## Setting the minimum optical phonon frequency of HfB2 (P6/mmm) by variation of biaxial strain in the (0001) plane

Calculations (PW91, GPAW 26.7.0) are used to find at which biaxial strain in the (0001) plane the minimum optical phonon frequency of HfB2 (P6/mmm) equals 425.44 cm⁻¹, to within 0.60 cm⁻¹. No settings other than 0, +0.8, +1.6 and +2.4 % can be run.

At 0 %, 434.21 cm⁻¹ is obtained.

+0.8 % was chosen next, because the first run, made at one end of the range, had given a value that was too high and left settings on only one side. It gave 429.96 cm⁻¹.

The linear estimate is about +1.65 %. Nearest setting: +1.6 %. Result: 425.82 cm⁻¹.

The result lies within the tolerance of the target, so the search was ended after three runs.